Lattice parameter b of AlGa2Sb3 (Imm2) as a function of pressure

We want to know the pressure at which AlGa2Sb3 (Imm2) has a lattice parameter b of 12.902 Å, to within 0.020 Å. The runs below were done with PBE+D3(BJ) in CP2K. Keep in mind that runs exist for 0, 1.5, 3, 4.5 and 6 GPa only.

We start at 4.5 GPa, which gives 12.754 Å.

We know that pressure usually shortens the lattice parameters. With the value too low, the next run uses 3 GPa and gives 12.847 Å.

The last two runs, joined by a straight line, point to about 2.1 GPa. The nearest available setting is 1.5 GPa. It gives 12.954 Å.

The search ends without a match. Between 1.5 GPa and 3 GPa the result crosses 12.902 Å, yet both miss the tolerance. 1.5 GPa comes closest, giving 12.954 Å. By linear interpolation, the target would be reached near 2.2 GPa.